Looking through crystals of space group P3m1 that contain arsenic for a crystal of the right volume per atom

We want to find, among 10 crystals of space group P3m1 that contain arsenic, one with a volume per atom of 27.261 Å³ (within 0.400 Å³). Each candidate is calculated in turn using MACE-MPA-0 in MACE.

Each candidate's mean atomic mass is known beforehand and shown below.

```
candidate	mean atomic mass (u)
GaIn2As3	87
AlGa2AsP2	51
Al3As2P	44
ScAlAsN	40
Al4SbAsN2	42
In3B3AsP5	51
GaBSbAs	69
Al4B4As3N5	28
GaIn3As2N2	74
AlIn2Sb2As	96
```

In crystals of space group P3m1 that contain arsenic, the mean atomic mass and volume per atom have tended to move together in earlier results: a higher mean atomic mass mostly means a larger volume per atom. That guides the search. The first candidate is AlIn2Sb2As, with a volume per atom of 31.681 Å³. The value is above the target. A crystal with a lower mean atomic mass is needed, so I took GaIn3As2N2 (mean atomic mass of 74 u), and it gives 20.808 Å³. Drawing a straight line through the last two points, the target corresponds to a mean atomic mass near 87 u. The nearest remaining crystal is GaIn2As3 (87 u), which gives 27.831 Å³. At this point there is nothing left to try. The rule we used, together with the values already in hand, puts the mean atomic mass of the wanted crystal between 74 u and 87 u, with 27.261 Å³ as the aim. None of the untried candidates has a value in that range. For reference, GaIn2As3 came closest at 27.831 Å³.